Using PBEsol in VASP, we search for the strain along [100] under uniaxial stress at which ZnNi (P4/mmm) has a mean nearest-neighbour distance of 2.4855 Å, to within 0.0004 Å. Calculations are available only at -3, -1.5, 0, +1.5 and +3 %.

We begin at 0 %, which gives 2.4833 Å. The value is too low. One run cannot indicate the direction, so we add a second run at -3 %, which gives 2.4881 Å. From the last two runs, a linear estimate puts the target at about -1.4 %. The closest available setting is -1.5 %, which gives 2.4857 Å. The result meets the target of 2.4855 Å within the tolerance, ending the search after three runs.